## Searching films that contain magnesium for a target band gap

Among 10 films that contain magnesium, the aim is to find one with a band gap of 1.25 eV, within 0.10 eV, by calculating the band gap with r2SCAN in the unnamed code for one candidate after another. For each candidate, earlier calculations give the mean nearest-neighbour distance shown in the table.

```
candidate          crystal structure                    film  mean nearest-neighbour distance (Å)
MgZn4O5(110)                  I4/mmm                   8.5 Å                               2.1120
Mg2Pt(101)                    I4/mcm                  10.5 Å                               2.6375
Mg3Zn2CdO6(10-10)               P31m                  10.0 Å                               1.9435
MgCdS2(11-20)                   P3m1                   6.1 Å                               2.4209
BaMg2Ge2(100)                 I4/mmm                   4.6 Å                               2.7318
MgCN2(11-20)                P6_3/mmc                   4.9 Å                               1.4314
Mg2C(111)               antifluorite                  15.7 Å                               2.3457
MgAl2Cu2(010)                      –  9 Å, Mg at the surface                               2.5549
Mg2SbN3(110)                  Cmc2_1                   5.1 Å                               1.9662
MgTiO3(0001)                     R-3                  18.5 Å                               1.8936
```

Since earlier results for films that contain magnesium show a larger mean nearest-neighbour distance mostly going with a smaller band gap, the candidates are chosen accordingly.

For Mg2Pt(101), the first candidate, the result is 0.00 eV. Since the result is too low, the next candidate has a smaller mean nearest-neighbour distance. This is Mg2C(111), at 2.3457 Å, and it gives 1.09 eV. That is too low, so a crystal with a smaller mean nearest-neighbour distance comes next: MgZn4O5(110), whose mean nearest-neighbour distance is 2.1120 Å. It gives 1.70 eV. Taken together, the results so far and the rule guiding the search place the sought crystal at a mean nearest-neighbour distance between 2.1120 Å and 2.3457 Å. None of the candidates not yet computed falls in that range, so the search closes after three runs without a match. The nearest value came from Mg2C(111), at 1.09 eV.